## Effect of biaxial strain in the (111) plane on the volume per atom of LaAlO3 (cubic perovskite)

This section determines the biaxial strain in the (111) plane at which LaAlO3 (cubic perovskite) has a volume per atom of 11.233 Å³, within 0.030 Å³, using RPBE+D3 in VASP. For this search, the permitted settings are -2, -1, 0, +1 and +2 % and no others.

With the first setting, +2 %, the value is 11.410 Å³. So far the value is too high. Since stretching a crystal usually gives it more volume, the next setting lies on the side that corrects this, and 0 % gives 11.061 Å³.

From a linear estimate through the last two runs, the target lies at about +1.0 %. The closest setting, +1 %, gives 11.234 Å³. With this, the search is complete after three runs.